For MgSiN2 (R3m), the biaxial strain in the (0001) plane is sought at which the mean nearest-neighbour distance comes to 1.7556 Å within 0.0020 Å. The runs use rSCAN in VASP. Calculations are available only at the following settings: -3, -1.5, 0, +1.5 and +3 %.

Starting at +3 %, the value comes out as 1.7984 Å. Because stretching a crystal usually moves its atoms apart and the value so far is too high, +1.5 % is the setting to try next. It gives 1.7872 Å. A linear estimate from the last two runs points to about -2.7 %. The closest setting available is -3 %, which gives 1.7545 Å. With this value inside the tolerance, the search is complete after three runs.

The runs appear in the table below in the order in which they were carried out.

| strain (%) | mean nearest-neighbour distance (Å) |
|---|---|
| 3 | 1.7984 |
| 1.5 | 1.7872 |
| -3 | 1.7545 |